To find the pressure that gives HgSiN2 (P3m1) a lattice parameter c of 5.9539 Å (within 0.0040 Å), we ran a series of PBE calculations in VASP 6.6.1. Only the settings 0, 2.5, 5, 7.5 and 10 GPa can be used here, so any value in between has to be judged from these runs.

A first calculation at 0 GPa returns 5.9766 Å.
The current value is too high, and pressure usually shortens the lattice parameters. This points to 5 GPa as the next setting. The run gives 5.9375 Å.
Drawing a straight line through the last two results, the target falls at about 2.9 GPa. The nearest setting we can use is 2.5 GPa. It gives 5.9561 Å.
That result is close enough to the target, and the search ends.